The question was at which biaxial strain in the (0001) plane the maximum zone-centre phonon frequency without LO shift of SnSeS (P6_3mc) would reach 322.33 cm⁻¹, within 1.00 cm⁻¹, and we answered it with PBE+D3(BJ) calculations in VASP. Only the settings -1.5, -0.75, 0, +0.75 and +1.5 % are admissible for the calculations.

We opened with a run at 0 %. It returned 317.70 cm⁻¹.

Since the result was too low and one run said nothing about the direction, the next run went at -1.5 %. It came out at 328.04 cm⁻¹.

From the last two runs, a linear estimate gave about -0.67 %. We could not run exactly there, so we took -0.75 % and got 322.88 cm⁻¹.

This was close enough to 322.33 cm⁻¹, so no further runs were needed.